### Finding the wanted formation energy among crystals that contain phosphorus

The question is which of 12 crystals that contain phosphorus has a formation energy of −0.60 eV/atom, within 0.03 eV/atom. I calculate the formation energy with LDA in VASP 6.6.1, one candidate at a time. Each candidate's mean atomic mass, already known beforehand, is in the table below.

```
candidate           mean atomic mass (u)
AlTlAsP (R3m)                         84
Al4Ga4P3N5 (I-42m)                    34
Os2P2NCl (Pc)                         82
AlP (zinc blende)                     29
CaCuP (P6_3/mmc)                      45
GaAlP2 (P3m1)                         40
GaIn2AsP2 (Imm2)                      73
Ga3AsP2O12 (C2)                       30
AsPTe3 (P2/m)                         98
InP (zinc blende)                     73
Ga4BiSb2P (I-4)                       95
Ru2PS2Br (P2_1)                       63
```

The choice follows a trend from earlier results for crystals that contain phosphorus: a higher mean atomic mass mostly comes with a higher formation energy.

For Ga4BiSb2P, the first candidate, the formation energy comes out at −0.11 eV/atom.

Since the result lies above the target, I pick GaIn2AsP2, whose mean atomic mass is lower at 73 u. It gives −0.26 eV/atom.

That is too high, so I take a crystal with a lower mean atomic mass next: Ru2PS2Br, whose mean atomic mass is 63 u. It gives −0.60 eV/atom.

This meets the target −0.60 eV/atom within the tolerance, and the search ends with this crystal.